Which biaxial strain in the (0001) plane gives GaBAsP (R3m) a minimum direct gap of 1.135 eV? We accept any result within 0.020 eV. To find out, we run r2SCAN calculations in VASP. Keep in mind that only a few settings are available. They are -1.2, 0, +1.2 and +2.4 %.

Our starting point is 0 %. There the calculation gives 1.447 eV. This value is too high. One run does not tell us which way to go. So we make a second run at +1.2 %, which gives 1.294 eV.

A straight line through the two latest points crosses the target at roughly +2.4 %. So we go to +2.4 %, the nearest setting. This gives 1.147 eV. This result is within the tolerance. No more runs are needed.